At what biaxial strain in the (001) plane does the mean nearest-neighbour distance of Mg2ZnCdS4 (I-42m) reach 2.429 Å, within 0.001 Å? Calculations with PBE in Quantum ESPRESSO 7.5 are used to answer this. Calculations are available only at -2.4, -1.2, 0, +1.2 and +2.4 %.

At 0 %, the first run yields 2.417 Å. It is known that stretching a crystal usually moves its atoms apart. With the value so far too low, the search moves to +2.4 %, which yields 2.429 Å. This meets the target of 2.429 Å within the tolerance, and no further runs are needed.